### Share of P replaced by As as a control on the density of AlGa2In2P5 (Cm)

The study seeks the share of P replaced by As at which AlGa2In2P5 (Cm) has a density of 4.761 g/cm³, within 0.050 g/cm³. We run SevenNet-l3i5 in SevenNet to find it. Runs are available at 0, 40, 60, 80 and 100 % and at no other setting.

We start at 100 % and obtain 4.923 g/cm³. With the first run at an end setting already too high, the search continues in the one direction left open. It tries 60 % and obtains 4.607 g/cm³. A straight line through the last two runs reaches the target at about 79 %. The nearest available setting, 80 %, gives 4.777 g/cm³. The value is close enough to the target, so the search concludes after three runs.